Our target is a band gap of 0.59 eV for HfSn2SeS5 (single layer), within 0.01 eV. We vary the biaxial strain in its plane and calculate each setting with PBEsol in VASP. At present the workflow accepts just the settings -2.4, -1.2, 0, +1.2 and +2.4 %.

We start at 0 % and get 0.52 eV.

We are below the target, but one result cannot show the direction. A second run at −1.2 % gives 0.49 eV.

A straight line through the last two runs reaches the target at about +2.8 %. The nearest available setting is +2.4 %, and it gives 0.58 eV.

The result matches 0.59 eV within the tolerance, and the search stops after three runs.